**Screening crystals that contain aluminium for a target Debye temperature**

The aim is to identify which of 14 crystals that contain aluminium has a Debye temperature of 359.0 K, within 10.0 K. The Debye temperature is calculated for one candidate at a time, using PET-OMat-S in UPET 0.3.1.

The known values of mean atomic mass for the candidates are given below.

| candidate | structure | mean atomic mass (u) |
|---|---|---|
| Al2InP2N | I-4m2 | 40.8 |
| AlIn3Co2Ni2 | I4mm | 75.8 |
| Al2GaIn3As3P3 | P31m | 65.5 |
| Al4Sb3As | P3m1 | 68.5 |
| TaMnAlNi | F-43m | 80.4 |
| Mg2VAlO6 | Cc | 22.3 |
| Al5SbAs3P | Cm | 51.2 |
| Al3Co2Ni2 | R-3m | 45.2 |
| AlIrMo2 | P4/mmm | 102.8 |
| Al3P2N | Cmc2_1 | 26.2 |
| Li2AlGaGe2 | F-43m | 42.6 |
| Al2Ga3InN6 | P31m | 38.5 |
| Mn2Al4NiHg | Pmmm | 59.6 |
| Al3Ni2Ru | Cmmm | 49.9 |

Earlier results for crystals that contain aluminium show that those with a higher mean atomic mass mostly have a lower Debye temperature. This relation is used to guide the choice of candidates.

1. The first candidate is AlIn3Co2Ni2, whose Debye temperature comes out as 279.1 K.
2. As the result is too low, a candidate with a lower mean atomic mass is taken next. For Al2GaIn3As3P3 (65.5 u), the calculation gives 308.9 K.
3. From the last two results, a linear estimate indicates a mean atomic mass of approximately 48.2 u. The next candidate is therefore Al3Ni2Ru (49.9 u), with the result 498.9 K.
4. The straight line through the two latest results reaches the target at a mean atomic mass near 61.4 u. Mn2Al4NiHg, whose mean atomic mass of 59.6 u is the closest among those left, gives 358.4 K.

This crystal is therefore the one sought, and the search ends after four runs.